Search over strain along [1-100] under uniaxial stress for a specified volume per atom of Co2NiRuSi8 (R3m)

We require the strain along [1-100] under uniaxial stress that brings the volume per atom of Co2NiRuSi8 (R3m) to 13.58 Å³ (tolerance 0.01 Å³). Runs were made with MACE 0.3.16 at the MACE-MPA-0 level. The settings that can be calculated are -3, -2, -1 and 0 %. Values in between cannot be run.

The initial run was made at 0 % and gave 13.61 Å³.

It is known that stretching a crystal usually gives it more volume. As the present value is too high, the next run uses -2 %, which returns 13.55 Å³.

On a linear estimate the target lies at roughly -1.0 %, so the next run was at -1 %. It gives 13.58 Å³.

The value falls within tolerance, which concludes the search after three runs.